Goal: find the biaxial strain in the (0001) plane that gives GaInSb2 (P3m1) a maximum zone-centre phonon frequency without LO shift of 201.87 cm⁻¹, to within 0.50 cm⁻¹. Method: PBEsol in VASP. The setting is limited to a fixed set. It can take -2, -1, 0, +1 and +2 %, and nothing in between.

Starting at 0 % gives 204.86 cm⁻¹.

Too high. With one point the direction is unclear. A second run at -2 % gives 210.34 cm⁻¹.

From the last two runs, a linear estimate gives about +1.1 %. The closest setting we can use is +1 %. This gives 202.01 cm⁻¹.

This is within the tolerance. The search ends after three runs.